Our task is to find, among 9 crystals that contain cadmium, a crystal whose elastic constant C44 is 67 GPa, within 2 GPa. We use PET-OMat-S in UPET 0.3.1 and calculate one candidate after another. The table below lists the mean nearest-neighbour distance for each candidate, taken from earlier calculations.

```
candidate,structure,mean nearest-neighbour distance (Å)
Cd2Fe3Co3C2,P4mm,2.081
Cs2CdSnI6,P4/m,3.246
CsCdBr3,cubic perovskite,3.044
CdNiSe2,R3m,2.425
Cd2Fe3Ni3C2,P4mm,2.081
Sr2Zn5Cd5,P-6m2,2.869
Mg4CdSnO6,P-3m1,2.197
Zn3Cd2TeS4,R3m,2.446
CdPbSe2,P4/mmm,2.999
```

Earlier results tell us something useful about crystals that contain cadmium: when the mean nearest-neighbour distance is larger, the elastic constant C44 is mostly lower. This guides which candidate we pick. We start with Zn3Cd2TeS4. Its elastic constant C44 comes out as 18 GPa. The value is below the target. We move to a smaller mean nearest-neighbour distance and pick Cd2Fe3Co3C2, with 2.081 Å, which gives 68 GPa. This is the one we were after, with the target of 67 GPa met, and the search ends after two runs.